Si3Sn (Pmn2_1): finding the thickness of a hydrogen-capped film with (100) faces that gives the wanted band gap

I wanted the thickness of a hydrogen-capped film with (100) faces at which Si3Sn (Pmn2_1) has a band gap of 1.87 eV, to within 0.07 eV. To find it, I ran GLLB-SC in GPAW 26.7.0. Before these calculations, the structures had been relaxed with r2SCAN. I have 4, 6, 8.1 and 10.1 Å to choose from when setting up runs, and nothing in between.

I began with 4 Å and got 3.06 eV. The next run uses 6 Å and gives 2.23 eV. I chose it because the first run, made at the extreme setting, gave a result that was too high, so only settings on one side were left. I kept going the same way, to 8.1 Å, and got 1.84 eV. This lies within the tolerance, which ends the search after three runs.

Here are all the runs described above, in the order I made them.

| thickness (Å) | band gap (eV) |
|---|---|
| 4 | 3.06 |
| 6 | 2.23 |
| 8.1 | 1.84 |